For B2PN (P-4m2), the aim is to find the strain along [001] under uniaxial stress at which the elastic constant C11 comes to 512.6 GPa, within 0.6 GPa, using PBEsol calculations in Quantum ESPRESSO. Only the settings 0, +1.5, +3 and +4.5 % were available for the runs.

At 0 %, the first run yields 515.6 GPa.

A value that is too high at an end of the range leaves just one direction to go. So the search moves to +1.5 %. This run gives 512.6 GPa. Since this result is close enough to the target of 512.6 GPa, the search ends.